This section describes a search among 12 crystals that contain rhodium for a minimum optical phonon frequency of 100 cm⁻¹, within a tolerance of 2 cm⁻¹. Each candidate was calculated in turn with PET-OMat-S as implemented in UPET 0.3.1.

For each candidate, the bulk modulus is already known from earlier calculations, as listed below.

```
candidate           bulk modulus (GPa)
Al3NiCuRh (Amm2)                152.00
Al2NiRh (P3m1)                  141.00
TaAlRhRu (P4mm)                 209.77
Co2PtRh (Cmmm)                   83.40
Ti3Co4Rh (R-3m)                 180.78
Rh3Ge (Cu3Au type)              208.92
MnCuRh2F12 (P-1)                 29.05
NbAlCuRh (P4mm)                 166.68
Al4RhIr3 (Im-3m)                218.50
Al3Rh (P6_3/mmc)                130.58
Co2Rh (CdI2 type)               188.19
Al3NiRhIr (P4mm)                190.06
```

Earlier results for crystals that contain rhodium show that those with a higher bulk modulus mostly have a higher minimum optical phonon frequency. We use this to guide the choice of candidates.

Starting with MnCuRh2F12, we obtain a minimum optical phonon frequency of 81 cm⁻¹. Too low a value calls for a higher bulk modulus. The next candidate is Co2PtRh, at 83.40 GPa, and it gives 18 cm⁻¹. Here the rule of thumb does not hold: Co2PtRh moves the result away from the target. Other factors besides the bulk modulus evidently matter, and the search continues. Since the result is too low, we moved to a higher bulk modulus and calculated Al4RhIr3 (218.50 GPa), obtaining 122 cm⁻¹. The linear estimate based on the last two results is a bulk modulus of about 189.92 GPa. We therefore calculated Al3NiRhIr, whose bulk modulus of 190.06 GPa is the closest among those left, and obtained 99 cm⁻¹. That matches the target of 100 cm⁻¹, so this is the crystal sought, found after four runs.